We search for the strain along [100] under uniaxial stress that brings the band gap of BiFeO3 (P4mm) to 2.78 eV. The tolerance is 0.01 eV. All runs use HSE06 in VASP. Before these calculations, the structures had been relaxed with r2SCAN+rVV10. The runs are limited to -1.5, 0, +1.5 and +3 %.

The first run, at +1.5 %, gives 2.90 eV. The value is too high. With one point the direction is unclear. At +3 %, the second run gives 2.78 eV. The tolerance is met, so the search ends. It took two runs in total.